### Looking through crystals of three elements for the right density

The task here is to pick out, from 13 crystals of three elements, one with a density of 5.58 g/cm³ to within 0.20 g/cm³. The density is calculated one crystal after another, using SevenNet-l3i5 in SevenNet. For reference, the mean atomic mass of each candidate, known beforehand:

```json
[
  {"candidate": "NbGaO4 (P2/c)", "mean atomic mass (u)": 37.77},
  {"candidate": "HfGe3O8 (P2/m)", "mean atomic mass (u)": 43.70},
  {"candidate": "ZnHgSe2 (R3m)", "mean atomic mass (u)": 105.98},
  {"candidate": "Si16Ge3C (P1)", "mean atomic mass (u)": 33.96},
  {"candidate": "MgZnF4 (Cmmm)", "mean atomic mass (u)": 27.61},
  {"candidate": "Al3BiO6 (Pm)", "mean atomic mass (u)": 38.59},
  {"candidate": "Pd2BC2 (I4/mmm)", "mean atomic mass (u)": 49.53},
  {"candidate": "ZrHf3O8 (P-4m2)", "mean atomic mass (u)": 62.89},
  {"candidate": "GaCu6Pb (Pmm2)", "mean atomic mass (u)": 82.27},
  {"candidate": "Si2Ge11Sn3 (Pm)", "mean atomic mass (u)": 75.70},
  {"candidate": "Mg2ZnO3 (Immm)", "mean atomic mass (u)": 27.00},
  {"candidate": "KNdTe2 (R-3m)", "mean atomic mass (u)": 109.63},
  {"candidate": "NaTaN2 (R-3m)", "mean atomic mass (u)": 57.99}
]
```

Earlier results for crystals of three elements show that those with a higher mean atomic mass mostly have a higher density as well. That guides which candidate to try. Candidate 1 is NaTaN2, with a density of 7.90 g/cm³. The result is above the target, so the next candidate should have a lower mean atomic mass. Mg2ZnO3 has 27.00 u and comes out at 4.56 g/cm³. The last two results, joined by a straight line, point to a mean atomic mass of about 36.46 u. Among the candidates left, NbGaO4 is nearest, with 37.77 u, and gives 5.66 g/cm³. That is the one. Finished after three runs.